We calculate the in-plane stress of CdSe (zinc blende) with vdW-DF-cx in VASP at several values of the biaxial strain in the (001) plane until it equals 0.3 GPa within 0.1 GPa. The search is restricted to the settings -1.6, -0.8, +0.8 and +1.6 %.

The run at -0.8 % comes out at -0.3 GPa. The value is too low. Since more stretching needs more tensile stress, the next setting is +0.8 %, which gives 0.3 GPa. This lies within the tolerance. Done after two runs.